### Finding the biaxial strain in the (001) plane that gives TiN (rock salt) a chosen volume per atom

For TiN (rock salt), the aim is a volume per atom of 9.256 Å³, within 0.020 Å³. The biaxial strain in the (001) plane is varied, and each setting is calculated with GFN1-xTB in tblite. Calculations are available only at -1.5, -0.75, 0, +0.75 and +1.5 %.

A first run at 0 % gives 9.175 Å³. Because stretching a crystal usually gives it more volume, the search can respond to a value that is too low in a definite way. It continues with +0.75 %. That run gives 9.251 Å³. This meets the target of 9.256 Å³ within the tolerance. Two runs were needed in total.